**Elastic constant C11 across crystals that contain palladium: locating a target value**

The question is which of 11 crystals that contain palladium has an elastic constant C11 of 300.9 GPa, within 2.0 GPa. The elastic constant C11 is calculated with MEAM in LAMMPS, one candidate at a time. The table below lists the volume per atom of every candidate, taken from earlier calculations.

\begin{tabular}{lr}
\hline
candidate & volume per atom (Å³) \\
\hline
Co3Pd2 (I4/mmm) & 12.55 \\
Co3Pd (P-3m1) & 12.16 \\
Ni3Pd4 (R-3m) & 13.36 \\
NiPd (WC type) & 13.21 \\
Co7Pd3 (P3m1) & 12.35 \\
Ni2Pd (P-3m1) & 12.48 \\
NiPd (P-3m1) & 13.12 \\
Ni2Pd (CdI2 type) & 12.48 \\
Ni2Pd (I4/mmm) & 12.37 \\
Ni2Pd (P6\_3/mmc) & 12.78 \\
Ni5Pd3 (I4/mmm) & 12.65 \\
\hline
\end{tabular}

Among crystals that contain palladium, a larger volume per atom mostly goes with a lower elastic constant C11, according to earlier results. The search uses this trend to pick the next candidate.

The first candidate is NiPd (WC type), with an elastic constant C11 of 294.2 GPa.

The value is too low, which points to a smaller volume per atom. The next candidate, NiPd (P-3m1) at 13.12 Å³, gives 302.1 GPa.

This crystal is the one sought, which ends the search after two runs.